Thickness of a film with (010) faces required for a target surface energy of TaVO5 (P2_1/m)

Calculations with PET-OMat-S in UPET 0.3.1 determine the thickness of a film with (010) faces at which the surface energy of TaVO5 (P2_1/m) comes to 0.523 J/m², within 0.005 J/m². The accessible settings are limited to 3.7, 5.6, 7.4 and 9.3 Å.

First run: 3.7 Å, with 0.468 J/m².

Since the first run, at an extreme setting, came out too low, only the settings on one side remain. Setting 7.4 Å follows and gives 0.525 J/m².

The target 0.523 J/m² is met within the tolerance, which ends the search after two runs.